Which biaxial strain in the (110) plane gives YClO (P4/nmm) a mean nearest-neighbour distance of 2.5171 Å, within 0.0001 Å? We find out by calculation with PET-OMat-S+D3(BJ) in UPET. Runs are available only at 0, +1.5, +3 and +4.5 %.

We begin at 0 %. The result is 2.4901 Å. At this point the value is too low. A known fact helps here: stretching a crystal usually moves its atoms apart. It points the search toward +3 %. The value for +3 % is 2.5175 Å. The target lies between the results at 0 % and +3 %. So the next run is at +1.5 %, between the two. It gives 2.5172 Å. The result is close enough to 2.5171 Å. The search is complete after three runs. To hit exactly 2.5171 Å, interpolation suggests a setting of about +1.49 %.